**Target change in volume per atom for Li2TaNbO6 (P4/m): search over the pressure**

This section finds the pressure that gives Li2TaNbO6 (P4/m) a change in volume per atom of -4.489 %. The tolerance is 0.200 %. MACE-MPA-0 calculations in MACE 0.3.16 are used. The choice of setting is limited to 2, 4, 6 and 8 GPa.

First run: 6 GPa, giving -3.882 %. Too high. A second run at 4 GPa is needed to see the trend. It gives -2.689 %. The last step went the wrong way. The next run is at 8 GPa, on the other side. It gives -4.987 %. 6 GPa and 8 GPa are neighbours, and the target of -4.489 % falls between their results. Neither is within the tolerance. No setting meets the target. The nearest result is -4.987 %, from 8 GPa. Linear interpolation puts the target at about 7.1 GPa.